**Screening crystals that contain selenium by minimum direct gap**

One of 8 crystals that contain selenium is to be found whose minimum direct gap is 1.61 eV, to within 0.06 eV. HSE06+D3(BJ) calculations in VASP 6.6.1 treat one candidate at a time. Relaxation of the structures was done first, with PBE.

Known beforehand is the mean atomic mass of every candidate:

```
candidate,structure,mean atomic mass (u)
ZnPbTeSe,R3m,119.8
CdHgTeSe,R3m,129.9
ZnCd3Se4,P-43m,89.8
Mg3ZnHg2Se6,P3m1,84.4
Cd6Se5S,P3m1,91.8
Zn2CdSe3,P3m1,80.0
ZnHg3Se4,P-43m,122.9
Mg6Se5S,P3m1,47.7
```

In earlier results for crystals that contain selenium, mean atomic masses and minimum direct gaps mostly move in opposite directions. A higher mean atomic mass thus suggests a smaller minimum direct gap.

The first candidate is Cd6Se5S. Its minimum direct gap comes out as 1.54 eV.

Since the value is too low, the next candidate has a lower mean atomic mass: ZnCd3Se4, with 89.8 u. Result: 1.60 eV.

This matches the target of 1.61 eV, so this crystal is the one sought. The search ends after two runs.